Dependence of the band gap of ScGaO3 (P6_3/mmc) on strain along [0001] under uniaxial stress

For ScGaO3 (P6_3/mmc), the strain along [0001] under uniaxial stress is sought at which the band gap comes to 2.90 eV, with a tolerance of 0.01 eV. The runs are PBEsol calculations performed in VASP. Only the settings -2, -1, 0, +1 and +2 % are accessible to the calculations.

Starting at -1 %, the calculation returns 2.86 eV.

This is too low, and a single run does not show in which direction to move. A second run is therefore made at -2 %, giving 2.90 eV.

With this result inside the tolerance, the search ends.